### Crystals of two elements screened by transverse speed of sound

The aim was to find which of 8 crystals of two elements had a transverse speed of sound of 2.15 km/s, within 0.06 km/s. The transverse speed of sound was calculated for one candidate at a time with PBEsol in the unnamed plane-wave code. For each candidate, the volume per atom from earlier calculations is given here.

| candidate | structure | volume per atom (Å³) |
|---|---|---|
| VPd2 | Immm | 13.8 |
| LiCd3 | Cu3Au type | 19.3 |
| Rh3Ru | Cu3Au type | 13.5 |
| Ag5Pt3 | R-3m | 15.8 |
| PtSe2 | Pa-3 | 19.3 |
| InAu2 | I4/mcm | 20.4 |
| Nb3Mo | Cmcm | 16.8 |
| NbRu2 | I4/mmm | 14.9 |

The choice of the next candidate was guided by earlier results for crystals of two elements: in these, a larger volume per atom was mostly found together with a lower transverse speed of sound. NbRu2 was taken as the first candidate. Its transverse speed of sound was 2.61 km/s. The result was above the target, and the next candidate was chosen with a larger volume per atom. This was Nb3Mo (16.8 Å³), which gave 2.12 km/s. This crystal met the target of 2.15 km/s and was therefore the one sought.